The question is which of 9 crystals of space group R3c has an elastic constant C13 of 90.2 GPa, within 3.0 GPa. I calculated the elastic constant C13 one candidate at a time with PET-OMat-S in UPET. From earlier calculations I already had the mean nearest-neighbour distance of each candidate:

| candidate | mean nearest-neighbour distance (Å) |
|---|---|
| CrCoO3 | 1.936 |
| GaInS3 | 2.437 |
| NaNbO3 | 2.015 |
| Zr3CN | 2.276 |
| LiNbO3 | 1.937 |
| CoSnO3 | 2.063 |
| MnGeO3 | 1.942 |
| AlInS3 | 2.447 |
| ScAlO3 | 1.928 |

Among crystals of space group R3c, a larger mean nearest-neighbour distance has mostly gone with a lower elastic constant C13 in earlier results. I relied on that when picking candidates.

1. I began with NaNbO3. Its elastic constant C13 comes out at 56.1 GPa.
2. That is too low. The next candidate has a smaller mean nearest-neighbour distance. It is ScAlO3, at 1.928 Å, and it gives 91.6 GPa.

ScAlO3 meets the target with 91.6 GPa, after two runs.